### Which strain along [010] under uniaxial stress gives Li2SiO3 (Cmc2_1) the desired volume per atom

We seek the strain along [010] under uniaxial stress that brings the volume per atom of Li2SiO3 (Cmc2_1) to 9.79 Å³. The tolerance is 0.01 Å³. Calculations use LDA in GPAW. Calculations are available only at 0, +1.2, +2.4 and +3.6 %.

We start at 0 %. This gives 9.63 Å³. So far the value is too low. The next setting is +1.2 %, chosen because stretching a crystal usually gives it more volume. It gives 9.68 Å³. The last two runs suggest, by a straight line, about +3.8 %. The closest setting we can use is +3.6 %. It yields 9.79 Å³. With 9.79 Å³ at +3.6 %, the target of 9.79 Å³ is met after three runs.